# Density of YNbO4 (P-4m2) as a function of pressure, and where it meets the target

At what pressure does the density of YNbO4 (P-4m2) come to 6.374 g/cm³, within 0.030 g/cm³? The runs below, done with r2SCAN in VASP 6.6.1, answer this. Keep in mind that we can run it at 0, 5, 10, 15 and 20 GPa, and at no other setting.

Starting at 0 GPa, the result was 5.934 g/cm³. The value so far is too low. Since pressure raises the density, the next setting belongs on the side that corrects this, so I tried 10 GPa, which gives 6.235 g/cm³. A straight line through the last two runs reaches the target at about 14.6 GPa. The nearest setting available is 15 GPa, which gave 6.367 g/cm³. This result is close enough to 6.374 g/cm³, so no further runs are needed. The search took three runs in total.